I searched for the share of P replaced by As that gives Ni2P (P-62m) a formation energy of −0.4860 eV/atom, accepting a deviation of 0.0100 eV/atom. All runs used MACE-MPA-0 with MACE. The available settings are limited to 0, 33.3, 66.7 and 100 %, so the answer has to be taken from among these.

At 100 %, the calculation gives −0.2220 eV/atom. Since the starting point was an extreme setting and the result was too high, the search can only move in one direction. The next candidate is 66.7 %, and it yields −0.3144 eV/atom. Drawing a straight line through the two most recent points puts the target near 5 %, so the next run is at 0 %, the closest setting available, and it yields −0.4928 eV/atom. That is close enough to the target of −0.4860 eV/atom, and the search concludes after three runs.